Which pressure gives Zn3Cd2Te4Se (R3m) a mean nearest-neighbour distance of 2.6006 Å, to within 0.0020 Å? We find out by calculating with PBEsol in Quantum ESPRESSO 7.5. The settings we can actually compute are 0, 0.5, 1, 1.5 and 2 GPa, and that is the full list.

We start at 1.5 GPa and get 2.6073 Å.

Right now we are too high. Here the physics helps: pressure usually brings the atoms closer together. That points us to 2 GPa, which gives 2.5996 Å.

That is within the tolerance, so we stop here after two runs.

An interpolation between the runs gives about 1.935 GPa for exactly 2.6006 Å.